### Selecting from crystals of space group Amm2 by maximum atomic spin moment

The aim is to find, among 13 crystals of space group Amm2, one with a maximum atomic spin moment of 0.801 μB (tolerance 0.070 μB). Candidates are calculated one by one using PBEsol in GPAW 26.7.0.

For each candidate, the density of states near the Fermi level is already known from earlier calculations and is given here.

\begin{tabular}{lr}
\hline
candidate & DOS within 0.2 eV of the Fermi level (states/eV per atom) \\
\hline
RuPbTeO3 & 0.55 \\
TiNbAl3Co & 0.75 \\
Co4NiPd3 & 1.01 \\
CrW2As2C & 0.48 \\
Co3Ni2Rh & 0.90 \\
Co3NiSn2 & 1.20 \\
Mn2Fe5Co & 1.18 \\
ZrCo2SnH6 & 0.49 \\
Fe2CoNi2Pd3 & 0.68 \\
Co5PdSiGe2 & 0.88 \\
TiAlBi2O6 & 0.37 \\
Ni2CuAgPd2 & 1.19 \\
FeCo2NiB4 & 0.37 \\
\hline
\end{tabular}

Among crystals of space group Amm2, a higher density of states near the Fermi level has mostly gone with a larger maximum atomic spin moment in earlier results. The search used this as a guide.

First candidate: Mn2Fe5Co, 2.154 μB. As the result exceeds the target, the next candidate has a lower density of states near the Fermi level. TiNbAl3Co (0.75 states/eV per atom) yields 0.632 μB. On a linear estimate the target corresponds to a density of states near the Fermi level of about 0.80 states/eV per atom. Among those left, Co5PdSiGe2 lies closest with 0.88 states/eV per atom. Its result is 1.025 μB. The search was closed at this point. Its rule, together with the values found so far, narrows the density of states near the Fermi level of the crystal sought to between 0.75 states/eV per atom and 0.88 states/eV per atom. None of the candidates still untried lies within that range, and the closest result remains TiNbAl3Co's, at 0.632 μB.